### A target Young's modulus among crystals of space group I-4

Which of 9 crystals of space group I-4 reaches a Young's modulus of 38 GPa, within 8 GPa? We answer this with SevenNet-0+D3(BJ) in SevenNet, calculating one candidate at a time.

The table below shows the mean nearest-neighbour distance of each candidate, as found in earlier calculations.

```
candidate    mean nearest-neighbour distance (Å)
ZnAlGaSiAs4                               2.4045
ZrHfSiGeO8                                1.7933
ZrHfGe2O8                                 1.8475
BaCaW2S8                                  2.3419
Li2GePbTe4                                2.7062
BSbO4                                     1.5511
YNbSi2O8                                  1.7420
ZrHfTiGeO8                                1.8763
SiGeSn2O8                                 1.7950
```

Earlier results for crystals of space group I-4 show that those with a larger mean nearest-neighbour distance mostly have a lower Young's modulus. This guides the choice among the candidates.

ZrHfSiGeO8 comes first and gives a Young's modulus of 243 GPa. The result exceeds the target. We pick Li2GePbTe4, with a larger mean nearest-neighbour distance of 2.7062 Å, and obtain 8 GPa. The result falls short of the target. We pick ZnAlGaSiAs4, with a smaller mean nearest-neighbour distance of 2.4045 Å, and obtain 65 GPa. The search ends without a match. The results so far and the rule that guides the search indicate that the wanted crystal should have a mean nearest-neighbour distance between 2.4045 Å and 2.7062 Å, but no untried candidate falls in that range. The closest result is that of ZnAlGaSiAs4, at 65 GPa.